For FeCoPd (P3m1), the strain along [0001] under uniaxial stress giving a mean nearest-neighbour distance of 2.5415 Å, within 0.0020 Å, was sought. The runs used EAM in LAMMPS 22 Jul 2025. Runs were available for -2, -1, 0, +1 and +2 %, and only for these.

The first run, at -2 %, gave 2.5281 Å.

It is known that stretching a crystal usually moves its atoms apart. With the value too low, -1 % was chosen next and gave 2.5411 Å.

This was within the tolerance, and the search ended after two runs.